Starting from 14 indium-doped crystals, candidates were calculated one by one with PET-OMat-S in UPET to find one with a substitution energy of 2.60 eV, within 0.10 eV.

The change in volume per atom of each candidate was known from earlier calculations and is listed below.

```json
[
  {"candidate": "ZrHfGe2O8", "crystal structure": "I-4", "defect": "In-doped, cell of 24 atoms", "change in volume (%)": 4.1},
  {"candidate": "Mg4ZnO5", "crystal structure": "Immm", "defect": "In-doped, cell of 50 atoms", "change in volume (%)": 2.3},
  {"candidate": "Mo3Ge", "crystal structure": "Pm-3n", "defect": "In-doped, cell of 32 atoms", "change in volume (%)": 1.2},
  {"candidate": "CdPb3Se4", "crystal structure": "R-3m", "defect": "In-doped, cell of 32 atoms", "change in volume (%)": -1.0},
  {"candidate": "SiGe11", "crystal structure": "P3m1", "defect": "In-doped, cell of 48 atoms", "change in volume (%)": 1.4},
  {"candidate": "Cu2ZnSnSe4", "crystal structure": "I-42m", "defect": "In-doped, cell of 32 atoms", "change in volume (%)": -0.3},
  {"candidate": "Si5Ge", "crystal structure": "P-3m1", "defect": "In-doped, cell of 48 atoms", "change in volume (%)": 1.1},
  {"candidate": "LiPd3", "crystal structure": "Cu3Au type", "defect": "In-doped, cell of 32 atoms", "change in volume (%)": 2.1},
  {"candidate": "AlGaBAs3", "crystal structure": "P3m1", "defect": "In-doped, cell of 54 atoms", "change in volume (%)": 1.0},
  {"candidate": "TaNbSi2C4", "crystal structure": "P3m1", "defect": "In-doped, cell of 32 atoms", "change in volume (%)": 2.8},
  {"candidate": "MgGePb2N4", "crystal structure": "I-4", "defect": "In-doped, cell of 32 atoms", "change in volume (%)": 1.8},
  {"candidate": "MgPd2Pt5", "crystal structure": "I4/mmm", "defect": "In-doped, cell of 32 atoms", "change in volume (%)": 1.0},
  {"candidate": "NaSnN", "crystal structure": "P6_3mc", "defect": "In-doped, cell of 24 atoms", "change in volume (%)": 0.1},
  {"candidate": "CdS", "crystal structure": "I4/mmm", "defect": "In-doped, +3% biaxial strain in the (001) plane, cell of 32 atoms", "change in volume (%)": 0.0}
]
```

Among indium-doped crystals, a larger change in volume per atom mostly went with a higher substitution energy in earlier results, and the search made use of this.

The search started from In-doped Si5Ge, which gave 1.28 eV. The result was below the target, and the next candidate was chosen with a larger change in volume per atom. This was In-doped TaNbSi2C4 (2.8 %), which gave 1.75 eV. Since the value was too low, In-doped ZrHfGe2O8 was calculated next, as its change in volume per atom of 4.1 % was larger. The result was 2.56 eV. The value was within the tolerance, so this crystal was taken as the result of the search.